A crystal of required change in volume per atom, sought among gold-doped crystals

Which of 11 gold-doped crystals has a change in volume per atom of 0.4 %, within 0.1 %? The change in volume per atom is calculated for one candidate at a time with PBEsol in VASP. Values of the distance to the site's neighbours from earlier calculations are given for each candidate in the table below.

| candidate | crystal structure | defect | mean distance to neighbours (Å) |
|---|---|---|---|
| LaMg2Al3 | P6/mmm | Au-doped, cell of 36 atoms | 2.753 |
| Mg | fcc | Au-doped, cell of 27 atoms | 3.066 |
| K4ZnAs2 | R-3m | Au-doped, cell of 28 atoms | 2.420 |
| PdTe | NiAs type | Au-doped, cell of 32 atoms | 2.847 |
| NbCo6Mo | P-6m2 | Au-doped, cell of 24 atoms | 2.598 |
| FeNi6Pt | Fm-3m | Au-doped, cell of 32 atoms | 2.535 |
| FeRh | CsCl type | Au-doped, cell of 32 atoms | 2.620 |
| CuPt | R-3m | Au-doped, cell of 32 atoms | 2.691 |
| Co2PdPtSi4 | Pm | Au-doped, cell of 32 atoms | 2.618 |
| Zr3Tl | Pm-3n | Au-doped, cell of 32 atoms | 3.058 |
| TiAg | P4/nmm | Au-doped, cell of 32 atoms | 2.881 |

Earlier results for gold-doped crystals show that those with a larger distance to the site's neighbours mostly have a smaller change in volume per atom. This guides the choice of candidate.

Starting with Au-doped LaMg2Al3, one obtains -1.2 %. The value lies below the target, so Au-doped FeNi6Pt, whose distance to the site's neighbours of 2.535 Å is smaller, is calculated next, giving 0.4 %. The result falls within the tolerance of the target, so this is the crystal being sought.